# Crystals of space group P4/mmm: crystal with a given density

Question: which of the 12 crystals of space group P4/mmm has a density of 4.002 g/cm³, within 0.200 g/cm³? The density is calculated with PBE in Quantum ESPRESSO 7.5, one candidate at a time.

The mean atomic mass of each candidate is already known:

| candidate | mean atomic mass (u) |
|---|---|
| Zr2TeN | 81 |
| Na2HF | 16 |
| LaLuTi2O6 | 51 |
| FeCu3 | 62 |
| CsLiZnF4 | 40 |
| MgCdO2 | 42 |
| Li4PbSe2I2 | 72 |
| Rb2CaZnF6 | 39 |
| Cr6PdRuN2 | 55 |
| Ca2TaBiO6 | 57 |
| SrZrAl2O6 | 33 |
| RbLaRu2O6 | 52 |

Earlier results for crystals of space group P4/mmm show that those with a higher mean atomic mass mostly have a higher density. This guides the choice among the candidates.

1. The first candidate is Li4PbSe2I2. Its density: 4.216 g/cm³.
2. The result exceeds the target. Next: Ca2TaBiO6, whose mean atomic mass is lower (57 u). Result: 6.164 g/cm³.
3. Result for Ca2TaBiO6: further from the target, against expectation from mean atomic mass. The search continues nonetheless. Since the last result is too high, the next candidate has a lower mean atomic mass: Rb2CaZnF6, at 39 u, giving 3.907 g/cm³.

3.907 g/cm³ for Rb2CaZnF6 is within the tolerance. Search finished after three runs.